### A target formation energy among crystals that contain rhodium

We calculate the formation energy of 13 crystals that contain rhodium one by one with PBE in SIESTA until one reaches -0.36 eV/atom within 0.03 eV/atom. Each candidate comes with a known mean atomic mass, collected in the table below.

```
candidate      structure  mean atomic mass (u)
NiPtRhRu            Pmmm                   114
Al2CuRh           P4/mmm                    55
Co2PtRh             P3m1                   104
Al4RhRu3           Im-3m                    64
Mn3Al3Rh2          P-6m2                    56
MgZnRh4O8          F-43m                    45
PtRhRu2             P3m1                   125
CdRh2Ge3            Fmm2                    89
TiCoRhRu            Pmmm                    78
CdRh2GePb2          Fmm2                   134
CoRh                P3m1                    81
CuRh             WC type                    83
Rh2P        antifluorite                    79
```

For crystals that contain rhodium, earlier results link a higher mean atomic mass to a mostly higher formation energy, and the search relies on this link. We begin with CuRh, which gives 0.11 eV/atom. The result is too high. A lower mean atomic mass points to Mn3Al3Rh2, with 56 u, and the calculation gives -0.35 eV/atom. With this value within the tolerance, the search has found its crystal after two runs.